# Finding the right strain along [001] under uniaxial stress for a target volume per atom of BaHf2PbO6 (Pmm2)

At what strain along [001] under uniaxial stress is the volume per atom of BaHf2PbO6 (Pmm2) equal to 14.925 Å³, within 0.009 Å³? We settle this with PBE calculations in SIESTA 5.4.2. Calculations can be done at 0, +0.8, +1.6 and +2.4 % and at no other settings.

Our first calculation is at 0 %, and it gives 14.744 Å³.

So far the result is too low. We know that stretching a crystal usually gives it more volume. That points us to +1.6 %, and this run gives 14.865 Å³.

The last two runs, joined by a straight line, point to roughly +2.39 %. We take +2.4 %, the nearest option, which gives 14.924 Å³.

That meets the target, so we stop after three runs.